## A target band gap among crystals that contain magnesium

The search looks among 10 crystals that contain magnesium for one with a band gap of 1.63 eV, within 0.10 eV. Each candidate is calculated in turn with HSE06@PBE in GPAW 26.7.0. All structures were first relaxed with PBEsol. The values were then calculated on these structures. The mean atomic mass of each candidate is already known. It is listed below.

| candidate | structure | mean atomic mass (u) |
|---|---|---|
| MgS3 | P-42_1m | 30.1 |
| Mg2GeS2O2 | Cm | 31.1 |
| Mg3CdH5F3 | Amm2 | 20.6 |
| Mg2SiGeO6 | R3 | 24.5 |
| Mg2HfSnO6 | I4/m | 44.2 |
| Mg3Cd3SeS5 | Cm | 54.1 |
| Mg2GeSe2O2 | Cm | 44.5 |
| Ba3MgSn4O12 | Pmm2 | 55.2 |
| BaMg2BiAs | C2/m | 94.0 |
| MgO | zinc blende | 20.2 |

In crystals that contain magnesium, the mean atomic mass and the band gap mostly move in opposite directions, as earlier results show. Those with a higher mean atomic mass thus tend to have a smaller band gap. This guided the search.

First, MgS3 is tried. It gives a band gap of 2.71 eV. This exceeds the target. Mg2GeSe2O2 is chosen next, since its mean atomic mass of 44.5 u is higher. The result is 1.62 eV. The crystal meets the condition. The search took two runs.